The task is to find which of 10 crystals that contain indium has a minimum direct gap of 3.1 eV, to within 0.1 eV. The minimum direct gap is calculated for one candidate at a time with PBEsol in VASP.

For each candidate, the formation energy from previous calculations is tabulated below.

\begin{tabular}{lrr}
\hline
candidate & structure & formation energy (eV/atom) \\
\hline
Ga2In2AsP3 & Cm & -0.2692 \\
Cs2In2Br3Cl3 & Fmm2 & -1.4226 \\
InAgW2O8 & P2 & -1.8277 \\
Sc2AlInO6 & Cm & -2.9076 \\
AlGaIn2S6 & P1 & -0.6983 \\
Li2In2Te3S & C2 & -0.6607 \\
CsRbInAgF6 & F-43m & -2.3604 \\
Ga3InP4 & I-42m & -0.3435 \\
Al2In2As3P & Pmm2 & -0.3207 \\
Al3InAs2P2 & P-4m2 & -0.4168 \\
\hline
\end{tabular}

Among crystals that contain indium, a higher formation energy has generally gone with a smaller minimum direct gap in earlier results, and the search is steered accordingly. Starting with InAgW2O8, the minimum direct gap comes out at 1.3 eV. The value falls short of the target. We therefore moved to Sc2AlInO6, whose formation energy is lower at -2.9076 eV/atom, and obtained 3.0 eV. This is the crystal sought, and the search ends after two runs.